### Searching among films with (111) faces for a prescribed surface energy

We search 11 films with (111) faces for one with a surface energy of 2.07 J/m² to within 0.09 J/m², computing each candidate in turn with r2SCAN in VASP 6.6.1. Earlier calculations give the mean nearest-neighbour distance of each candidate:

| candidate | crystal structure | film | mean nearest-neighbour distance (Å) |
|---|---|---|---|
| K2Te(111) | antifluorite | 19.0 Å | 3.53 |
| Pd3Sn(111) | Cu3Au type | 9.2 Å | 2.79 |
| YGa3(111) | Cu3Au type | 12.2 Å | 2.89 |
| Cr(111) | bcc | 8.9 Å | 2.29 |
| Cs2SnCl6(111) | Fm-3m | 6.0 Å | 2.71 |
| Rb2S(111) | antifluorite | 18.1 Å | 3.36 |
| Cu3Ag(111) | Cu3Au type | 8.6 Å | 2.57 |
| AgAu3(111) | Cu3Au type | 9.4 Å | 2.89 |
| Au(111) | fcc | 9.5 Å | 2.90 |
| Rb2PdCl6(111) | Fm-3m | 11.4 Å | 2.58 |
| TiNi3(111) | Cu3Au type | 8.2 Å | 2.46 |

Earlier results for films with (111) faces show that a larger mean nearest-neighbour distance mostly goes with a lower surface energy, which guides the choice of candidates.

Starting with Rb2PdCl6(111), we obtain a surface energy of 0.10 J/m². Since the value lies below the target, we choose Cr(111), a crystal with a smaller mean nearest-neighbour distance (2.29 Å). It returns 3.71 J/m². Linear estimation gives a mean nearest-neighbour distance of about 2.42 Å for the target. Among the candidates left, TiNi3(111) lies nearest at 2.46 Å, and its result is 2.37 J/m². A straight line through the last two results puts the target at a mean nearest-neighbour distance of about 2.50 Å. Of the remaining candidates, Cu3Ag(111) comes nearest (2.57 Å) and gives 1.25 J/m². Within the candidate set, the search yields no hit. The expected mean nearest-neighbour distance of the wanted crystal, inferred from the results and the guiding rule, lies between 2.46 Å and 2.57 Å. No untried candidate falls in this range. The closest computed value is 2.37 J/m², for TiNi3(111).